Which shear strain between [0001] and [1-100] gives SiC (R3m) the right band gap

So, for SiC (R3m): which shear strain between [0001] and [1-100] brings its band gap to 1.45 eV, to within 0.02 eV? We'll work it out with LDA, using VASP. The runs are limited to 0, +1.2, +2.4 and +3.6 %, with nothing in between.

First try: 0 %, which gives 1.66 eV. Here the first run already used the outermost setting and landed too high. With only one side left to try, we take +1.2 %, and the result is 1.58 eV. If you draw a straight line through the last two points, it reaches the target near +3.2 %. So we go to +3.6 %, the closest available, and get 1.39 eV. A linear estimate based on the last two runs says about +2.8 %. The nearest setting we have is +2.4 %, giving 1.49 eV. At this point there's nothing left to try: +2.4 % and +3.6 % are neighbours, 1.45 eV lies between their results, and both are outside the tolerance. The nearer one is +2.4 %, giving 1.49 eV. A linear estimate places the target at about +2.9 %.